For 8 crystals of space group P31m, the band gap is computed one by one with LDA using VASP, until a value of 2.73 eV within 0.10 eV is found. Structural relaxation was carried out in advance with PBEsol.

Each candidate is listed with its mean atomic mass, which is known beforehand.

| candidate | mean atomic mass (u) |
|---|---|
| Al5GaN6 | 24.1 |
| Cd6SeS5 | 76.1 |
| AlIn2B3N6 | 31.1 |
| Cd6Se5S | 91.8 |
| ZnBe3Cd2Te3Se3 | 78.1 |
| VRuSi | 60.0 |
| Hg6Te3SeS2 | 144.1 |
| AlGa3In2N6 | 45.8 |

The choice is guided by earlier results for crystals of space group P31m, in which the band gap is mostly smaller where the mean atomic mass is higher. Starting with Cd6Se5S, the result is 0.49 eV. As the value lies below the target, Al5GaN6 is selected, having a lower mean atomic mass of 24.1 u. It gives 3.80 eV. A straight line through the last two results puts the target at a mean atomic mass of about 46.0 u. Of the candidates left, AlGa3In2N6 comes nearest, at 45.8 u. It gives 1.28 eV. A straight line through the last two results puts the target at a mean atomic mass of about 33.3 u. Of the remaining candidates, AlIn2B3N6 comes nearest (31.1 u) and gives 2.02 eV. On the basis of the results obtained and the rule by which the search was guided, the wanted crystal is expected to have a mean atomic mass between 24.1 u and 31.1 u. No untried candidate falls within this range, and the search is therefore closed without a match. The closest result, 2.02 eV, was obtained for AlIn2B3N6.